### Worked example: searching crystals that contain vanadium for a target degree of spin polarisation near the Fermi level

Let us find, among 9 crystals that contain vanadium, one whose degree of spin polarisation near the Fermi level is 8.3 % within 2.0 %. We calculate the candidates one by one with r2SCAN+rVV10 in VASP 6.6.1.

We start from the mean nearest-neighbour distance of the candidates, which earlier calculations provide:

```json
[
  {"candidate": "ZrVSe4 (P2/m)", "mean nearest-neighbour distance (Å)": 2.5697},
  {"candidate": "VGe3 (Pm-3n)", "mean nearest-neighbour distance (Å)": 2.6079},
  {"candidate": "VPt2S6 (C2/m)", "mean nearest-neighbour distance (Å)": 2.3874},
  {"candidate": "VAlO3 (cubic perovskite)", "mean nearest-neighbour distance (Å)": 1.9414},
  {"candidate": "VWSe2S2 (P-6m2)", "mean nearest-neighbour distance (Å)": 2.4489},
  {"candidate": "NbVO4 (I-4m2)", "mean nearest-neighbour distance (Å)": 1.9867},
  {"candidate": "VPt2Se6 (C2/m)", "mean nearest-neighbour distance (Å)": 2.5163},
  {"candidate": "TiV2S6 (P-31m)", "mean nearest-neighbour distance (Å)": 2.3723},
  {"candidate": "VPtS4 (P2/m)", "mean nearest-neighbour distance (Å)": 2.3845}
]
```

Among crystals that contain vanadium, a larger mean nearest-neighbour distance has mostly gone with a lower degree of spin polarisation near the Fermi level in earlier results, which tells us where to look.

First up is VPtS4, with a result of 67.4 %.

Since the result exceeds the target, the next candidate has a larger mean nearest-neighbour distance. This is VGe3 (2.6079 Å), which gives 8.2 %.

That matches the target of 8.3 %, so the search ends with this crystal.